**Strain along [001] under uniaxial stress needed for a given minimum direct gap in ScAlB2N4 (Pm)**

The aim is to find the strain along [001] under uniaxial stress at which ScAlB2N4 (Pm) has a minimum direct gap of 4.547 eV, within 0.008 eV. Method: r2SCAN0 in VASP. The crystal structures were relaxed beforehand with PBEsol. Calculations can be done at -3, -2, -1 and 0 % and at no other setting.

The first run, at 0 %, gives 4.708 eV. Starting at the extreme setting left a value that is too high. Every remaining setting lies on one side. The next run uses −1 % and gives 4.670 eV. The last step moved toward the target but fell short. A run further on, at −3 %, gives 4.550 eV. This meets the target of 4.547 eV within the tolerance, and the search ends after three runs.